Net spin moment per atom as a selection criterion for crystals of space group P4/mmm

Among 10 crystals of space group P4/mmm we look for a crystal whose net spin moment per atom is 0.8 μB to within 0.1 μB. Each candidate is calculated separately with PBE, using SIESTA 5.4.2. All calculations used structures previously relaxed with PBEsol. Earlier calculations have already determined the density of states near the Fermi level of each candidate. These values are listed here.

<table>
<tr><th>candidate</th><th>DOS within 0.2 eV of the Fermi level (states/eV per atom)</th></tr>
<tr><td>Sr2HfRuO6</td><td>0.468</td></tr>
<tr><td>La2AlNiO6</td><td>0.100</td></tr>
<tr><td>Sr2CrCoO6</td><td>0.576</td></tr>
<tr><td>La2HfMnO6</td><td>0.392</td></tr>
<tr><td>La2MnSiO6</td><td>0.228</td></tr>
<tr><td>CoNi6Pt</td><td>1.403</td></tr>
<tr><td>VCdSeO2</td><td>0.304</td></tr>
<tr><td>Fe2Ni5Pt</td><td>0.740</td></tr>
<tr><td>BaCaCr2O6</td><td>0.673</td></tr>
<tr><td>La2VAlO6</td><td>0.216</td></tr>
</table>

For crystals of space group P4/mmm, earlier results indicate that a higher density of states near the Fermi level mostly goes with a larger net spin moment per atom. The search uses this relation. The calculation for Sr2HfRuO6, the first candidate, gives a net spin moment per atom of 0.0 μB. A candidate with a higher density of states near the Fermi level should bring the value up. The next one is CoNi6Pt, whose density of states near the Fermi level is 1.403 states/eV per atom, and it gives 0.8 μB. With a result this close to 0.8 μB, this crystal is the one looked for, and the search is complete.